Searching crystals that contain ruthenium for a wanted formation energy

Using MACE 0.3.16 with MACE-MPA-0, I went through 12 crystals that contain ruthenium one at a time to find one with a formation energy of -2.62 eV/atom, within 0.10 eV/atom. Earlier calculations give the mean nearest-neighbour distance of every candidate, listed below.

| candidate | mean nearest-neighbour distance (Å) |
|---|---|
| La2AlRuO6 (P4/mmm) | 2.070 |
| TaVRuW (F-43m) | 2.713 |
| CoPt2RuSi8 (P4mm) | 2.413 |
| Ba4TiRuO8 (Cmmm) | 2.236 |
| MnFe2Ni7Ru2 (Pmmm) | 2.523 |
| Co2Ir2Ru (I4/mmm) | 2.582 |
| CoRu2Sn (Heusler) | 2.668 |
| Co4PdPt2Ru (P2/m) | 2.624 |
| V2FeRu (P4/mmm) | 2.532 |
| Ta3NbRu4 (I4/mmm) | 2.727 |
| Al2Ni2CuRu (P-4m2) | 2.462 |
| Sr2TiRuO6 (P4/mmm) | 2.128 |

For crystals that contain ruthenium, previous results show the formation energy is mostly higher where the mean nearest-neighbour distance is larger. We use this to pick the next candidate.

La2AlRuO6 goes first and comes out at -2.78 eV/atom.

That's too low, so next is a crystal with a larger mean nearest-neighbour distance: Ba4TiRuO8, at 2.236 Å. It gives -2.63 eV/atom.

So this crystal is the one, and no further candidates need checking.